We looked for a maximum zone-centre phonon frequency without LO shift of 316 cm⁻¹, within 4 cm⁻¹, among 15 crystals of space group C2/m that contain sulfur. One candidate at a time was calculated with PBE+D3(BJ) in the unnamed plane-wave code. Earlier calculations provide the mean nearest-neighbour distance for every candidate. These values are given in the following table.

| candidate | mean nearest-neighbour distance (Å) |
|---|---|
| Ga3SeS2 | 2.3675 |
| Sn3Se4S2 | 2.6487 |
| As2S3 | 2.3821 |
| ZrHf2S6 | 2.5411 |
| Zr3Se4S2 | 2.6109 |
| Sc2Sb2Te3S3 | 2.6853 |
| InS | 2.5527 |
| Bi2Sb2Te3S3 | 2.8309 |
| PtSnS4 | 2.4287 |
| PtSnSe2S2 | 2.4854 |
| Pt3Se4S2 | 2.4583 |
| HfPt2S6 | 2.4172 |
| Sb2S3 | 2.5131 |
| Sb4Te3S3 | 2.7701 |
| HfPt3S8 | 2.4102 |

For crystals of space group C2/m that contain sulfur, earlier results indicate that the maximum zone-centre phonon frequency without LO shift is mostly lower where the mean nearest-neighbour distance is larger. The choice of candidates follows this trend.

1. Sb4Te3S3 was calculated first and gave a maximum zone-centre phonon frequency without LO shift of 243 cm⁻¹.
2. The last result fell short of the target. We therefore moved to a smaller mean nearest-neighbour distance and calculated PtSnSe2S2 (2.4854 Å), obtaining 316 cm⁻¹.

After two runs, PtSnSe2S2 gave 316 cm⁻¹, which meets the target of 316 cm⁻¹.